**Share of Hg replaced by Cd required for a target volume per atom in HgTe (zinc blende)**

The question was at which share of Hg replaced by Cd the volume per atom of HgTe (zinc blende) reached 36.605 Å³, within 0.030 Å³. It was answered with PBE calculations in VASP 6.6.1. Runs were available for 0, 25, 50, 75 and 100 %, and only for these.

The run at 0 % came first and yielded 36.866 Å³. The first run used a setting at one end of the range and gave a value that was too high. The search therefore moved to the only side left and tried 25 %, which gave 36.731 Å³. The straight line through the last two points crossed the target at about 48 %. At 50 %, the nearest setting, the result was 36.590 Å³. Since this met the target within the tolerance, the search was complete after three runs.